**Choosing from crystals of space group P-3m1 that contain gold on the basis of Young's modulus**

Which of 13 crystals of space group P-3m1 that contain gold has a Young's modulus of 84.6 GPa, within 4.0 GPa? The Young's modulus is calculated for one candidate at a time with PET-OMAD-S in UPET.

Earlier calculations give the formation energy of every candidate, as set out in the following table.

```
candidate,formation energy (eV/atom)
InCu2Au,0.1154
Y3Cu2Au,-0.4380
KAu3Se2,-0.3378
CsAu3Se2,-0.3868
RbAu3Se2,-0.3566
CuAu5Sn6,-0.1872
Y3CuAu2,-0.6504
InAuPd2,-0.2210
Mg2AlGaAu4,-0.4852
Sc3Au2Pt,-0.9504
CuAuSn2,-0.1493
Sc3AuRh2,-0.9037
InAu2Sn,-0.2178
```

Within crystals of space group P-3m1 that contain gold, earlier work shows that a lower Young's modulus is mostly found together with a higher formation energy, and candidates are chosen accordingly.

Sc3Au2Pt is taken first. Its Young's modulus is 113.5 GPa.

The value lies above the target, so Y3CuAu2, whose formation energy of -0.6504 eV/atom is higher, is calculated next, giving 87.0 GPa.

This crystal meets the target within the tolerance and is the one sought, found after two runs.